This section determines the biaxial strain in the (110) plane at which MnFeNi9Pt (P4mm) attains a maximum atomic spin moment of 3.12 μB, with a tolerance of 0.01 μB. All runs use PBEsol in VASP. Calculations can be run only at the settings -2.4, -1.6, -0.8 and 0 %.

At 0 %, the calculation yields 3.21 μB. With the first run at the edge of the range and its value too high, one side of the range is closed. The next run is at -1.6 %. Its value is 3.12 μB. This value is close enough to the target of 3.12 μB. No further run is needed.